### Finding the pressure at which K (bcc) reaches a target lattice parameter a

Which pressure gives K (bcc) a lattice parameter a of 4.7109 Å, within 0.0400 Å? Runs with PBE in Quantum ESPRESSO 7.5 are carried out until this is settled. Each run must use one of the following settings: 0, 2, 4 and 6 GPa.

The run at 0 GPa serves as a starting point and gives 5.2125 Å. It is known that pressure usually shortens the lattice parameters. With the present value too high, the search therefore continues with 4 GPa, and the result is 4.5008 Å. From the last two runs, a linear estimate gives about 2.8 GPa. The next run is made at 2 GPa, the setting closest to it, with the result 4.7313 Å. With this value the target of 4.7109 Å is met within the tolerance, and the search is finished.